# Dependence of the volume per atom of Lu4NbAlO10 (Cc) on the biaxial strain in the (001) plane

For Lu4NbAlO10 (Cc), the biaxial strain in the (001) plane is varied until the calculated volume per atom equals 14.25 Å³ within 0.05 Å³. All runs use MACE-MPA-0 in MACE 0.3.16. Calculations are available only at the settings 0, +1.5, +3 and +4.5 %.

The first run, at +4.5 %, gives 15.18 Å³.

It is established that stretching a crystal usually gives it more volume. Since the value so far is too high, the search moved to +1.5 %, where the calculation gave 14.52 Å³.

A straight line through the last two runs reaches the target at about +0.3 %. The nearest available setting is 0 %, which gives 14.24 Å³.

Since this value is within the tolerance of the target value, no further runs are needed.